Target: a mean nearest-neighbour distance of 2.1008 Å ± 0.0009 Å for ZrO2 (P2_1/c). The setting varied is biaxial strain in the (100) plane, and each run is a rigid-ion Morse calculation in LAMMPS. The available settings are limited to -1.6, -0.8, 0, +0.8 and +1.6 %.

At 0 %, the starting point, the result is 2.1100 Å. The value so far is too high. Since stretching a crystal usually moves its atoms apart, the next run used -0.8 %, which gave 2.1050 Å. A straight line through the last two runs reaches the target at about -1.47 %. The nearest available setting is -1.6 %, which gives 2.1007 Å. The result falls within the tolerance, which completes the search.

Each run mentioned above appears in the table that follows, listed in the order in which it was carried out.

| strain (%) | mean nearest-neighbour distance (Å) |
|---|---|
| 0 | 2.1100 |
| -0.8 | 2.1050 |
| -1.6 | 2.1007 |